**The biaxial strain in the (001) plane that gives Ta2NbVO10 (Pm) a chosen effective hole mass**

At which biaxial strain in the (001) plane does the effective hole mass of Ta2NbVO10 (Pm) come to 2.58 mₑ, within 0.01 mₑ? Calculations with r2SCAN in VASP 6.6.1 answer this. Only the settings -2.4, -1.6, -0.8 and 0 % are available for this search.

The first run, at 0 %, gives 2.66 mₑ. The first result, from a setting at the end of the range, lies above the target. The remaining settings all lie on one side, and the search picks -1.6 % from them. This run returns 2.55 mₑ. A linear estimate from the last two runs puts the target near -1.16 %. The run at -0.8 %, the closest setting available, gives 2.58 mₑ. This result is close enough to 2.58 mₑ, and the search ends after three runs.